**The biaxial strain in its plane at which CdPbO2 (single layer) reaches a target mean nearest-neighbour distance**

At which biaxial strain in its plane does the mean nearest-neighbour distance of CdPbO2 (single layer) come to 2.2383 Å? We accept results within 0.0020 Å. The calculations use rev-vdW-DF2 in VASP. Only the following settings are possible for the runs: -2, -1, 0, +1 and +2 %.

We start at +1 %. The result is 2.2577 Å.
It is known that stretching a crystal usually moves its atoms apart. The current value is too high, so the next setting was -1 %. This run gave 2.2390 Å.
This result is within the tolerance. The search took two runs in total.